Among 14 crystals of space group R3m, one is sought whose elastic constant C44 is 14 GPa within 2 GPa. Calculations with MACE-MPA-0 in MACE 0.3.16 are run on one candidate after another.

Here is the mean nearest-neighbour distance of each candidate, from earlier calculations.

| candidate | mean nearest-neighbour distance (Å) |
|---|---|
| CdSnTeSe | 2.99 |
| MgSc2O4 | 2.04 |
| Ti7TaC4 | 2.10 |
| ZrHfNO | 2.23 |
| Al6InSb5P2 | 2.57 |
| TiMoCN | 2.12 |
| Ga2In2Sb3As | 2.68 |
| TiVSiC | 2.20 |
| ZrHfGeSnO6 | 2.05 |
| Zn4Al7Ga | 2.58 |
| Ga5As2P2N | 2.28 |
| Zn4CdS5 | 2.37 |
| TiBiO3 | 2.05 |
| Al2In5As5P2 | 2.56 |

We can use a trend seen before in crystals of space group R3m: a larger mean nearest-neighbour distance mostly comes with a lower elastic constant C44. It points to the next candidate.

1. The first candidate is Ga5As2P2N. Its elastic constant C44 comes out at 32 GPa.
2. That is too high, so next is a crystal with a larger mean nearest-neighbour distance. This is Al2In5As5P2, at 2.56 Å, and it gives 21 GPa.
3. The linear estimate is a mean nearest-neighbour distance of about 2.74 Å. Ga2In2Sb3As, whose mean nearest-neighbour distance is 2.68 Å, comes nearest and gives 18 GPa.
4. Since the result is too high, we turn to CdSnTeSe, which has a larger mean nearest-neighbour distance (2.99 Å). It gives 13 GPa.

This is the one. No further candidates are needed.